Here we search for the share of S replaced by Te that gives Zn6SeS5 (P-4m2) a lattice parameter c of 17.8033 Å, with a tolerance of 0.0900 Å, by running LDA calculations in CP2K 2026.2. Runs are available at 0, 40, 60, 80 and 100 % and at no other settings.

Our starting point is 40 %, which gives 16.6542 Å. We are below the target, so we need a second point to see the trend. At 0 % we get 16.0498 Å. We moved away from the target, so the next run is on the other side, at 60 %. The result is 17.0620 Å.

We moved in the right direction, just not far enough. At 80 % we get 17.3948 Å. We are closer but not there yet. A run further on, at 100 %, gives 17.7918 Å. That is within the tolerance, and no further runs are needed.